Worked example: the pressure at which ZnCd2PbSe4 (P3m1) reaches a given lattice parameter c

At what pressure does the lattice parameter c of ZnCd2PbSe4 (P3m1) reach 14.920 Å, to within 0.020 Å? We answer this with calculations using PBE in Quantum ESPRESSO. It should be borne in mind that the computations are limited to 0, 1.5, 3, 4.5 and 6 GPa.

The opening run is made at 4.5 GPa, and it returns 14.862 Å. It is known that pressure usually shortens the lattice parameters. With the present result too low, that points us towards 3 GPa, and the calculation there gives 14.930 Å. This meets the target of 14.920 Å within the tolerance, and the search ends after two runs. By interpolation between the runs made, the value would equal 14.920 Å at roughly 3.22 GPa.